### Finding the pressure that gives WO3 (P6/mmm) a target minimum direct gap

Calculations with PBE in VASP 6.6.1 are used to find out at which pressure the minimum direct gap of WO3 (P6/mmm) equals 1.490 eV, to within 0.007 eV. Before these calculations, the structures had been relaxed with a different method, PBEsol. The set of settings for which runs can be carried out is fixed to 0, 5, 10, 15 and 20 GPa.

At 10 GPa, the first calculation gives 1.527 eV. That is higher than needed. To find out which way to go, a second run is made at 20 GPa, with the result 1.570 eV. A straight line through the last two runs reaches the target at about 1.4 GPa. The nearest available setting is 0 GPa, which gives 1.437 eV. The target lies between the results at 0 GPa and 10 GPa, so the next run is at 5 GPa, between the two. It gives 1.488 eV. With this result inside the tolerance, the workflow stops, having used four runs in total. Interpolating the results gives about 5.26 GPa as the setting where exactly 1.490 eV would be reached.

All of the runs from the steps above are collected here in the order they were carried out.

```
pressure (GPa),minimum direct gap (eV)
10,1.527
20,1.570
0,1.437
5,1.488
```